# Setting the effective electron mass of HfO2 (P2_1/c) with the biaxial strain in the (100) plane: a worked example

Our task concerns HfO2 (P2_1/c). We look for the biaxial strain in the (100) plane at which its effective electron mass is 1.315 mₑ, within 0.010 mₑ. The calculations use PBEsol and run in SIESTA. Keep in mind that only a few settings are available. They are -1.5, -1, -0.5 and 0 %.

At 0 %, the first calculation yields 1.259 mₑ. A result that is too low at the outermost setting leaves only one direction open. The subsequent run therefore used −1 %, for which the value was 1.361 mₑ. Draw a straight line through the last two runs. It reaches the target at about −0.55 %. The nearest available setting is −0.5 %, which gives 1.317 mₑ. We have hit the target within the tolerance. The search is over.